I am looking for a crystal among 11 crystals that contain ruthenium whose volume per atom is 12.3 Å³, give or take 0.1 Å³. Each candidate is calculated separately with PBEsol in VASP 6.6.1.

The mean atomic mass of each candidate is known in advance, as listed here.

```json
[
  {"candidate": "MnRu (CsCl type)", "mean atomic mass (u)": 78.0},
  {"candidate": "VRuO4 (Cmmm)", "mean atomic mass (u)": 36.0},
  {"candidate": "NbAlRu2 (P4/mmm)", "mean atomic mass (u)": 80.5},
  {"candidate": "CoRuSi2 (P2_1)", "mean atomic mass (u)": 54.0},
  {"candidate": "NiRu5 (P-6m2)", "mean atomic mass (u)": 94.0},
  {"candidate": "FeRu6Sb (P4/mmm)", "mean atomic mass (u)": 98.0},
  {"candidate": "Ni3Pd2PtRu2 (Pmm2)", "mean atomic mass (u)": 98.3},
  {"candidate": "Co3RuSi8 (R-3m)", "mean atomic mass (u)": 41.9},
  {"candidate": "TiRuPb4O8 (Cmmm)", "mean atomic mass (u)": 79.0},
  {"candidate": "Ta2CuRu (I4/mmm)", "mean atomic mass (u)": 131.6},
  {"candidate": "Co3Ru2Si10 (I4/mmm)", "mean atomic mass (u)": 44.0}
]
```

My choice follows a trend from earlier results for crystals that contain ruthenium: a higher mean atomic mass mostly means a larger volume per atom. Starting with Ta2CuRu, I obtain a volume per atom of 15.0 Å³. The value lies above the target, which points to a lower mean atomic mass. The next candidate is MnRu, with 78.0 u, and it yields 12.8 Å³. That is too high, so the next candidate should have a lower mean atomic mass. I chose CoRuSi2, whose mean atomic mass is 54.0 u. It gives 11.9 Å³. After three runs, I have no candidate to propose. The results and the rule I followed point to a mean atomic mass between 54.0 u and 78.0 u for the wanted crystal, yet every untried candidate lies outside that range. Of the crystals computed, CoRuSi2 came closest, with 11.9 Å³.